A screen of crystals of space group P3_221 by band gap

The question addressed here is which of 10 crystals of space group P3_221 reaches a band gap of 5.8 eV, allowing a deviation of 0.2 eV. Candidates were calculated singly with PBE+D3(BJ) in CP2K 2026.2.

The known mean atomic masses of the candidates are as follows.

| candidate | mean atomic mass (u) |
|---|---|
| GeSe2 | 76.9 |
| HgSe | 139.8 |
| GeTe2 | 109.3 |
| Se | 79.0 |
| AlPO4 | 20.3 |
| GeS2 | 45.6 |
| AlSbO4 | 35.5 |
| CdSe | 95.7 |
| Te | 127.6 |
| AlAsO4 | 27.7 |

In earlier results for crystals of space group P3_221, crystals with a higher mean atomic mass have mostly shown a smaller band gap. This observation is used to choose among the candidates.

1. For GeSe2, the first candidate, the calculated band gap is 0.8 eV.
2. To raise the result, a candidate with a lower mean atomic mass is needed. AlPO4, at 20.3 u, gives 5.8 eV.

The result falls within the tolerance, so this crystal is the one that was looked for, and the search ends after two runs.